Which of 14 crystals that contain oxygen has a band gap of 2.6 eV, within 0.2 eV? We calculate the band gap one candidate at a time with evGW@r2SCAN in VASP 6.6.1. The crystal structures used here are relaxed beforehand with HSE06. For each candidate we already know the mean atomic mass, as listed below.

```
candidate     structure  mean atomic mass (u)
LaAlAu2O4          C2/m                    78
Li8SiSnO8          Amm2                    18
W3MoO12            I4mm                    52
Cd2SnO4            Pbam                    58
Li3NbO4           I-43m                    22
Rb2O       antifluorite                    62
LaAlAg2O4          C2/m                    56
LaY2Sc3O9            Cm                    40
Cd4SiGeO8          P2/m                    48
ZrTiO4            I-4m2                    34
Sr3MgO4           Pm-3m                    44
Y2O3              P-3m1                    45
HfCd4SiO8          P2/m                    56
LiNbO3              R3c                    30
```

Among crystals that contain oxygen, a higher mean atomic mass mostly goes with a smaller band gap, according to earlier results. This guides which candidate we try.

The first candidate is LiNbO3, and its band gap comes out as 6.0 eV. Too high, so we pick Cd2SnO4, with a higher mean atomic mass of 58 u, and get 2.0 eV. The result is too low. Next comes W3MoO12, whose mean atomic mass is lower at 52 u, and it yields 1.5 eV. Contrary to the rule of thumb, the value for W3MoO12 lies further off, so the mean atomic mass is not the whole story. We need a higher result, so we take Sr3MgO4, with a lower mean atomic mass of 44 u. The calculation gives 4.7 eV. A straight line through the last two results puts the target at a mean atomic mass of about 49 u. Of the crystals left, Cd4SiGeO8 comes nearest, with 48 u. It gives 2.6 eV. So this crystal is the one we look for, found after five runs.